### Searching crystals of space group P4/mmm for a given density of states near the Fermi level

One at a time, 9 crystals of space group P4/mmm are calculated with LDA in GPAW with local orbitals until one has a density of states near the Fermi level of 0.54 states/eV per atom, within 0.01 states/eV per atom. Crystal structures were relaxed with r2SCAN before these calculations.

Each candidate's mean atomic mass is known beforehand. The values are as follows.

| candidate | mean atomic mass (u) |
|---|---|
| ZnCuH2 | 33 |
| ZrTiCN | 41 |
| ZnAuH2 | 66 |
| ZnAgH2 | 44 |
| Al2TeS | 53 |
| ZrHfCo4Si4 | 62 |
| LiZnH2 | 19 |
| Hg2TeS | 140 |
| Ga2TeS | 75 |

Earlier results for crystals of space group P4/mmm show that those with a higher mean atomic mass mostly have a higher density of states near the Fermi level. This guides the choice here, though the rule is drawn from crystals of space group P4/mmm only.

For ZnCuH2, the first candidate, the density of states near the Fermi level is 0.23 states/eV per atom.

Below the target, so the search moves to a higher mean atomic mass. Hg2TeS, with 140 u, gives 0.53 states/eV per atom.

This is the crystal that was looked for, so the search ends here.